The task is to find the biaxial strain in the (100) plane at which Na2Si2Se5 (Cmcm) has a volume per atom of 25.863 Å³, to within 0.030 Å³. The answer is sought through PBEsol calculations in VASP. The settings open to calculation are restricted to -2.25, -1.5, -0.75 and 0 %.

The initial run is made at -0.75 % and gives 26.104 Å³.

The search has so far produced a value that is too high. Because stretching a crystal usually gives it more volume, it proceeds to -1.5 %, where the result is 25.868 Å³.

This falls within the tolerance of the target, so the search ends.